Among 15 crystals that contain silicon, we look for one with a band gap of 6.44 eV, within 0.20 eV. Each candidate is calculated in turn with PBE+D3 in SIESTA. The table lists the mean nearest-neighbour distance of every candidate, taken from earlier calculations.

| candidate | structure | mean nearest-neighbour distance (Å) |
|---|---|---|
| Na2SiO3 | Cmc2_1 | 1.856 |
| SiCO4 | C222_1 | 1.440 |
| SiGe5Sn2 | Ama2 | 2.524 |
| Zn4Si2GeSnN8 | P1 | 1.871 |
| SiGe5Sn2 | I-4 | 2.519 |
| Cd2SiO4 | Pbam | 1.959 |
| ZnCdSiO4 | Imma | 1.831 |
| Mg3Si2SnN6 | P31m | 1.857 |
| Si3N4 | P6_3/m | 1.745 |
| MgZnSi2O6 | R3 | 1.833 |
| Si2SnO6 | C2 | 1.678 |
| ZnSiN2 | Pna2_1 | 1.823 |
| MgSiN2 | P3m1 | 1.795 |
| SiGe5Sn2 | Aem2 | 2.522 |
| MgZn2CdSi2O8 | C2/m | 1.818 |

The choice of candidate follows a pattern seen earlier for crystals that contain silicon. Where the mean nearest-neighbour distance is larger, the band gap is mostly smaller.

We begin with Cd2SiO4. Its band gap comes out as 0.97 eV.

The result is below the target. We turn to Si2SnO6, whose mean nearest-neighbour distance is smaller at 1.678 Å, and obtain 3.07 eV.

Too low. The next candidate should have a smaller mean nearest-neighbour distance, so we take SiCO4 (1.440 Å). Its result is 6.50 eV.

Its value matches the target of 6.44 eV within the tolerance, so this is the crystal the search looked for.